Using MACE with MACE-MPA-0, the search determines the biaxial strain in the (100) plane at which the volume per atom of AlGa3In2N6 (Cm) equals 12.69 Å³, within a tolerance of 0.03 Å³. Calculations are limited to a fixed set of settings, namely -1.5, -0.75, 0, +0.75 and +1.5 %.

The initial run is made at 0 % and returns 12.84 Å³. The latest result is too high. The next setting is taken from the side indicated by the fact that stretching a crystal usually gives it more volume, so the search proceeds to -0.75 %, where the value is 12.69 Å³. This meets the target within the allowed tolerance, and the search ends with two runs in total.